For Zr2SnC (P6_3/mmc), the biaxial strain in the (0001) plane is varied until the in-plane stress reaches -2.0 GPa within 0.4 GPa. All runs use r2SCAN in VASP. Only the settings -1.5, -0.75, +0.75 and +1.5 % are supported for runs.

The search starts at +0.75 %, where the result is 1.9 GPa.

-1.5 % is chosen next because the value is too high and more stretching needs more tensile stress. The calculation returns -3.6 GPa.

From the last two runs, a linear estimate places the target at about -0.85 %. At -0.75 %, the nearest setting available, the result is -1.8 GPa.

This is within the tolerance of the target, and the search ends after three runs.

The following table records every run in the sequence in which it was carried out.

| strain (%) | in-plane stress (GPa) |
|---|---|
| 0.75 | 1.9 |
| -1.5 | -3.6 |
| -0.75 | -1.8 |